Calculations with PBE+D3(BJ) in CP2K serve to find the biaxial strain in the (11-20) plane that brings the density of SiO2 (P3_221) to 2.71 g/cm³, to within 0.01 g/cm³. Calculations are available only at -1.5, -0.75, 0, +0.75 and +1.5 %, so the answer must be chosen from these settings.

The first run, at -1.5 %, gives 2.75 g/cm³. The value so far is too high. Since stretching a crystal usually lowers its density, the next run uses -0.75 %, which gives 2.72 g/cm³. The result is within the tolerance, which ends the search after two runs.